This search looks for a crystal among 8 crystals of space group Pbcn whose minimum direct gap comes to 1.499 eV, to within 0.060 eV. Each is calculated in turn with PBE in Quantum ESPRESSO. Earlier calculations supply volume per atom for all candidates, listed below.

| candidate | volume per atom (Å³) |
|---|---|
| Y2O3 | 14.297 |
| CdF2 | 15.729 |
| ZrO2 | 12.723 |
| TiO2 | 10.487 |
| La2O3 | 17.465 |
| TaAlO4 | 10.215 |
| GeO2 | 9.550 |
| MgH2 | 10.070 |

Among crystals of space group Pbcn, earlier results link a larger volume per atom to a larger minimum direct gap in most cases. The search uses this to pick the next candidate.

ZrO2 is run first and gives 4.252 eV.

The result is above target, so GeO2, with a smaller volume per atom of 9.550 Å³, is next. It gives 1.523 eV.

This crystal meets the target within tolerance. The search stops here.